Which of 9 crystals of space group Cmc2_1 has a band gap of 1.3 eV, within 0.2 eV? We calculate the band gap one candidate at a time with GLLB-SC in GPAW. Structural relaxation was done separately, with PBE. The candidates and their known mean atomic masses are as follows.

```json
[
  {"candidate": "Zn2SnO3", "mean atomic mass (u)": 49.58},
  {"candidate": "HfGeTe4", "mean atomic mass (u)": 126.92},
  {"candidate": "Al2InP3", "mean atomic mass (u)": 43.62},
  {"candidate": "Ga2InP3", "mean atomic mass (u)": 57.86},
  {"candidate": "ScAl2N3", "mean atomic mass (u)": 23.49},
  {"candidate": "Zn3SO2", "mean atomic mass (u)": 43.37},
  {"candidate": "Ag2GeS3", "mean atomic mass (u)": 64.09},
  {"candidate": "Al2GaN3", "mean atomic mass (u)": 27.62},
  {"candidate": "Si2N2O", "mean atomic mass (u)": 20.04}
]
```

Among crystals of space group Cmc2_1, a higher mean atomic mass has mostly gone with a smaller band gap in earlier results, and the search uses this as a guide. Starting from Zn2SnO3, the calculated band gap is 3.1 eV. Too high. Moving to a higher mean atomic mass, we try Ag2GeS3 (64.09 u) and get 1.2 eV. That matches the target of 1.3 eV, and the search among crystals stops here.